## Density of TaNb2W3C5 (Cm) versus biaxial strain in the (010) plane: search for a target value

For TaNb2W3C5 (Cm), the biaxial strain in the (010) plane giving a density of 13.061 g/cm³ (within 0.030 g/cm³) is determined by r2SCAN calculations in GPAW. Only the settings -2, -1, 0, +1 and +2 % are accessible to the calculations.

The first run, at −1 %, gives 12.872 g/cm³. The result so far is too low. The search continues on the side indicated by the fact that stretching a crystal usually lowers its density, with −2 % giving 13.040 g/cm³. With the target of 13.061 g/cm³ met within tolerance, no further run is needed. The search took two runs.